This search asks which of 14 crystals of space group R-3m has a density of 9.95 g/cm³, within 0.40 g/cm³. We calculate the density with PBE in the unnamed plane-wave code, one candidate at a time.

We already know the mean atomic mass of every candidate, as the following table shows.

```
candidate,mean atomic mass (u)
MnO,35.47
Cl,35.45
SiC2,17.37
NaBeH2,8.50
TlBiS2,119.37
Al4N3,21.42
LaAl3N2,41.31
NaHf3NbBi3,159.79
MnCu,59.24
Tl3H2,123.03
NaH,12.00
Pt,195.08
GeSn2Te4,117.21
CaOs,115.15
```

Earlier results for crystals of space group R-3m show that those with a higher mean atomic mass mostly have a higher density. This guides the choice among the candidates. The search begins with Al4N3, which gives 3.72 g/cm³. That is too low, so the next candidate has a higher mean atomic mass: CaOs, at 115.15 u. It gives 10.16 g/cm³. This crystal reaches the target of 9.95 g/cm³ within the tolerance, and the search stops.